Screening crystals that contain barium by Young's modulus

This search looks for a Young's modulus of 94 GPa, within 8 GPa, among 10 crystals that contain barium. Each candidate is calculated in turn with PBEsol in the unnamed plane-wave code. The table gives the mean nearest-neighbour distance of the candidates, taken from earlier calculations.

| candidate | structure | mean nearest-neighbour distance (Å) |
|---|---|---|
| BaSrHfPbO6 | P4_2/mmc | 2.244 |
| Ba2ZrTaO6 | Fm-3m | 2.206 |
| BaMgGa | P4/nmm | 3.072 |
| BaMo3Te3 | P6_3/m | 2.840 |
| Ba4ZrHf2TiO12 | I4/mmm | 2.200 |
| Ba2CaWO6 | I4/m | 2.127 |
| Ba2Ag2BiP | P-6m2 | 2.955 |
| Ba2Fe2Se2OF2 | I4/mmm | 2.432 |
| BaTiS4 | C2/c | 2.319 |
| Ba3In2O6 | I4/mmm | 2.240 |

Earlier results for crystals that contain barium show that a larger mean nearest-neighbour distance mostly goes with a lower Young's modulus. This trend guides the choice of candidates.

We compute Ba2ZrTaO6 first and obtain 237 GPa. The result is too high. We therefore pick a crystal with a larger mean nearest-neighbour distance: BaMo3Te3, at 2.840 Å. It gives 82 GPa. The value lies below the target, so we move to a smaller mean nearest-neighbour distance. Ba2Fe2Se2OF2 has 2.432 Å and gives 89 GPa. This lies within the tolerance, so this crystal is the one looked for.